Calculations with PBEsol in GPAW serve to locate the strain along [001] under uniaxial stress at which InCuSn2P4 (I-4) reaches a mean nearest-neighbour distance of 2.3719 Å, within 0.0004 Å. Only the settings -1.2, 0, +1.2 and +2.4 % were available for the runs.

With the setting at +1.2 %, the first result is 2.3751 Å.

The value so far is too high. Since stretching a crystal usually moves its atoms apart, the next setting is -1.2 %, which gives 2.3697 Å.

Drawing a straight line through the last two results puts the target at about -0.2 %. Of the available settings, 0 % is nearest, and it gives 2.3721 Å.

With this value inside the tolerance, the search stops after three runs.